**Which of the crystals that contain zirconium comes closest to a target effective electron mass**

To find a crystal among 11 crystals that contain zirconium with an effective electron mass of 0.665 mₑ (within 0.020 mₑ), I calculated candidates one at a time using PBE in VASP 6.6.1.

The table below lists the band gap of each candidate, as known from earlier calculations.

| candidate | structure | band gap (eV) |
|---|---|---|
| ZrSiSnO6 | P2 | 3.47 |
| BaSc2ZrO6 | R32 | 3.04 |
| Zr2SiGeO8 | Cmm2 | 2.47 |
| BaSrZrPbO6 | Pmmm | 1.37 |
| Zr3HfS8 | Amm2 | 0.86 |
| La2ZrS2N2 | P-6m2 | 0.39 |
| Zr4BiSb3O14 | R-3m | 2.12 |
| SrSc2ZrO6 | R32 | 3.11 |
| ZrSi5C6 | R3 | 1.12 |
| ZrHfS4 | P-4m2 | 0.83 |
| Sr2ZrPbO6 | P4/mbm | 1.15 |

For crystals that contain zirconium, earlier results suggest that a larger band gap usually comes with a larger effective electron mass, so the choice follows that trend.

The first candidate is ZrHfS4, and its effective electron mass comes out as 0.518 mₑ. With the last result too low, BaSrZrPbO6 follows (band gap 1.37 eV, which is larger), and it gives 0.295 mₑ. That moved away from the target for BaSrZrPbO6, so the rule based on band gap clearly has limits. To bring the value up, BaSc2ZrO6 is next, as its band gap is larger (3.04 eV). The result is 0.675 mₑ. Close enough: this is the crystal that was wanted.